**Identifying a crystal with a given minimum direct gap among films that contain scandium**

For 12 films that contain scandium, the minimum direct gap is computed candidate by candidate with r2SCAN in VASP until one reaches 3.860 eV within 0.100 eV.

From earlier calculations, the candidates have the following mean nearest-neighbour distances:

```
candidate       crystal structure    film  mean nearest-neighbour distance (Å)
ScInN2(010)                  Pmmn   9.2 Å                                 2.25
ScCuTe2(11-20)               P3m1   6.4 Å                                 2.64
Sc4InN5(010)                 Immm   9.0 Å                                 2.22
YSc2InN4(100)              I4/mmm   7.0 Å                                 2.27
ScAsO4(110)              I4_1/amd   7.1 Å                                 1.77
ScTaO4(001)                  P2_1   5.1 Å                                 1.97
Sc3In2N5(010)                Immm   9.1 Å                                 2.24
LaScAl2O6(100)               Imm2   8.0 Å                                 1.94
Sc3Al2N5(100)                C2/m  13.2 Å                                 2.03
MgScGa(110)          half-Heusler   9.0 Å                                 2.75
ScAl3N4(11-20)               P3m1   6.4 Å                                 1.85
Sc3InN4(100)               I4/mmm   6.8 Å                                 2.22
```

For films that contain scandium, a smaller minimum direct gap is mostly found together with a larger mean nearest-neighbour distance, according to earlier results. Candidates are chosen accordingly. For ScCuTe2(11-20), the first candidate, the calculated minimum direct gap is 0.854 eV. The result is too low. Next is a crystal with a smaller mean nearest-neighbour distance: ScTaO4(001), with 1.97 Å. It gives 3.853 eV. The crystal therefore matches the target of 3.860 eV within tolerance, after two runs.